The aim is to find, among 12 crystals of three elements, a crystal whose band gap is 1.61 eV to within 0.10 eV. Each candidate is calculated in turn with LDA+U using VASP. For all candidates the mean atomic mass is known in advance, as shown in the following table.

| candidate | mean atomic mass (u) |
|---|---|
| LiTiTe2 (P-3m1) | 78 |
| Sc2Ti2Se7 (C2/m) | 67 |
| RbCdF3 (cubic perovskite) | 51 |
| WTeO6 (P4mm) | 51 |
| CaMgO2 (R-3m) | 24 |
| SnSO (P4/nmm) | 56 |
| LaPtBi (half-Heusler) | 181 |
| WSiO5 (I4mm) | 42 |
| Zr3TiO8 (C222) | 37 |
| ZrTi3O8 (C222) | 30 |
| TiWO5 (I4mm) | 45 |
| SrTiO3 (cubic perovskite) | 37 |

Among crystals of three elements, earlier results indicate that a higher mean atomic mass usually goes with a smaller band gap. That trend is used to guide the search.

Starting with WTeO6, the calculation gives 0.72 eV.

The value falls short, so the next choice is CaMgO2, whose mean atomic mass of 24 u is lower. Its result is 4.21 eV.

A linear estimate from the last two results points to a mean atomic mass of roughly 44 u. The nearest remaining crystal is TiWO5 (45 u), and its result is 0.77 eV.

Drawing a straight line through the two most recent results suggests a mean atomic mass near 40 u, so the next candidate is WSiO5, with 42 u, which yields 1.55 eV.

Since this meets the target value 1.61 eV, the search is finished.